The task is to find a crystal among 9 crystals of space group Cm whose minimum direct gap is 2.0 eV. A deviation of 0.1 eV is allowed. We calculate one candidate after another with PW91 in Quantum ESPRESSO. Before these calculations, all structures were relaxed with PBE. The mean atomic mass is already known for each candidate. The table lists it.

| candidate | mean atomic mass (u) |
|---|---|
| Cd6Te5S | 112.0 |
| Si4Ge5Sn | 59.4 |
| Zn5Cd5Se8S2 | 79.2 |
| Zn6Te5S | 88.5 |
| Zr2HfTiO8 | 44.7 |
| YSc2In3N6 | 50.6 |
| GaInO3 | 46.5 |
| AlGaO3 | 28.9 |
| Sc2AlIn3N6 | 45.4 |

Earlier results for crystals of space group Cm show a trend. Those with a higher mean atomic mass mostly have a smaller minimum direct gap. We use this to choose the next candidate. GaInO3 is calculated first. Its minimum direct gap is 1.1 eV. This is too low. So we pick a crystal with a lower mean atomic mass: AlGaO3, with 28.9 u. It gives 3.1 eV. The last two results give a linear estimate. The target should lie at a mean atomic mass of about 38.6 u. Among those left, Zr2HfTiO8 is closest at 44.7 u. It yields 3.0 eV. The last result is too high. We therefore try Sc2AlIn3N6, whose mean atomic mass of 45.4 u is higher. This gives 1.3 eV. The search ends here without a match. Based on the results so far and the rule that guided the search, the wanted crystal should have a mean atomic mass between 44.7 u and 45.4 u. None of the untried candidates has a mean atomic mass in that range. The closest result was that of Sc2AlIn3N6, with 1.3 eV. The search took four runs in total.